Using GPAW with PBE, we vary the biaxial strain in the (010) plane for Si2GeO6 (C2) until its minimum direct gap comes to 4.351 eV, within 0.010 eV. The setting can take the values 0, +1.2, +2.4 and +3.6 %, and runs at intermediate settings are not possible.

We start at 0 % and obtain 4.588 eV. Run one was made at the edge of the available settings. Its value was too high, which leaves settings on one side only. Setting +1.2 % comes next and gives 4.522 eV. Drawing a straight line through the last two points gives about +4.3 %. The nearest setting we can use, +3.6 %, yields 4.356 eV. With 4.356 eV at +3.6 %, the target of 4.351 eV is met after three runs.